Calculations with GFN1-xTB in tblite 0.8.0 were used to determine the biaxial strain in the (10-10) plane for which Si4GeSnC4 (P3m1) reaches a strain normal to the plane of -1.373 %, within 0.100 %. Calculations are available only at -2, -1, +1 and +2 %, so the answer is limited to these settings.

The search began at -1 %, where the value is 0.641 %.
So far the result is too high. Because a crystal that is stretched in a plane usually gets thinner across it, the search continued with +1 % and obtained -0.603 %.
A straight line through the last two runs reaches the target at about +2.2 %. The nearest available setting is +2 %, which gives -1.349 %.
The target, -1.373 %, is thus reached within the tolerance after three runs, and the search ends.